The defect formation energy of cadmium vacancies and a search for a set value

Which of 13 cadmium vacancies has a defect formation energy of 3.908 eV, within 0.100 eV? The defect formation energy is calculated with PBE in the unnamed plane-wave code, one candidate at a time.

From earlier calculations, the candidates have the following outward shifts of the neighbours:

```
candidate   crystal structure                                                               defect  mean outward shift of neighbours (Å)
CdHgSeS                  P3m1                                         Cd vacancy, cell of 35 atoms                                 −0.08
Zn4Cd4Te7S                 Cm                           Cd vacancy (site 3 of 4), cell of 31 atoms                                 −0.20
MgCd3HgTe5               Imm2                           Cd vacancy (site 2 of 3), cell of 29 atoms                                 −0.17
Zn2Cd4PdPt               Pmm2                           Cd vacancy (site 1 of 4), cell of 31 atoms                                 −0.10
Cd4SeS3                  Pmm2                           Cd vacancy (next to 4 S), cell of 31 atoms                                 −0.03
Cd2SnO4                  Pbam                                         Cd vacancy, cell of 27 atoms                                  0.15
Cd5Se4S                  Imm2                          Cd vacancy (next to 4 Se), cell of 29 atoms                                 −0.18
ZnCdO2                   Pmm2  Cd vacancy, +1% biaxial strain in the (100) plane, cell of 31 atoms                                  0.15
Zn3CdO4                    Cm                           Cd vacancy (site 2 of 2), cell of 31 atoms                                  0.09
Cd2SnSe3                P-3m1                                         Cd vacancy, cell of 23 atoms                                  0.13
Cd3Te2Se                 P3m1                 Cd vacancy (next to 3 Se and 1 Te), cell of 23 atoms                                 −0.09
Cd2SeS                     Pm                           Cd vacancy (site 2 of 8), cell of 31 atoms                                  0.01
ZnCdTeSe                  R3m                                         Cd vacancy, cell of 27 atoms                                 −0.17
```

Among cadmium vacancies, a larger outward shift of the neighbours mostly goes with a higher defect formation energy, as earlier results show. The search uses this to pick candidates.

The calculation for the Cd vacancy in ZnCdTeSe, the first candidate, gives 2.901 eV. This is too low, so the next candidate has a larger outward shift of the neighbours: the Cd vacancy in CdHgSeS, at −0.08 Å. It gives 3.083 eV. Below the target: the next choice is the Cd vacancy in Cd2SeS, with a larger outward shift of the neighbours of 0.01 Å, giving 3.899 eV. This crystal is the one sought, and the search ends.